Among 9 films that contain calcium, we look for an ionisation energy of 6.439 eV within 0.200 eV, calculating one candidate after another with LDA in CP2K 2026.2. Earlier calculations already provide the band gap for every candidate, listed here.

```
candidate      crystal structure                    film  band gap (eV)
Ca3Br2F4(111)                  –  9 Å, Br at the surface           4.30
CaSO4(100)                  Cmcm                   7.0 Å           5.73
Ca3Cl2F4(111)                  –  9 Å, Cl at the surface           5.54
CaF2(111)                      –   9 Å, F at the surface           6.78
CaSnO3(10-11)                R-3                  18.2 Å           2.24
Ca2ZnN2(100)              I4/mmm                   3.6 Å           0.60
CaMgZnO3(001)                  –  9 Å, Ca at the surface           1.43
Ca2IN(11-20)                R-3m                   5.6 Å           0.55
CaMoO4(001)               I4_1/a                   8.5 Å           3.24
```

Earlier results for films that contain calcium show that those with a larger band gap mostly have a higher ionisation energy. This guides the choice of candidates.

The first result, for Ca2ZnN2(100), is 1.996 eV.

To raise the value, the next candidate has a larger band gap. This is Ca3Br2F4(111) at 4.30 eV, giving 8.047 eV.

From the last two results, a linear estimate points to a band gap of roughly 3.32 eV. Among those left, CaMoO4(001) is closest with 3.24 eV. It returns 7.678 eV.

To bring the value down, the next candidate has a smaller band gap. This is CaSnO3(10-11) at 2.24 eV, giving 5.196 eV.

The search ends without a match. From the results so far and the rule that guided the search, the wanted crystal should have a band gap between 2.24 eV and 3.24 eV, but none of the untried candidates lies in that range. The closest result was that of CaMoO4(001), at 7.678 eV.